The task is to determine at which biaxial strain in the (001) plane the strain normal to the plane of Al8CoNi7 (Pmmm) comes to 0.7 % within 0.1 %. Each run is an EAM calculation in LAMMPS 22 Jul 2025. Runs are available only at -1, -0.5, +0.5 and +1 %, and no intermediate settings may be used.

Our first run is made at −1 %, and it gives 1.4 %.

So far the value is too high. Since a crystal that is stretched in a plane usually gets thinner across it, the next setting should lie on the side that corrects this, and we therefore try −0.5 %, which gives 0.7 %. This falls within the tolerance, and with it the search ends after two runs in all.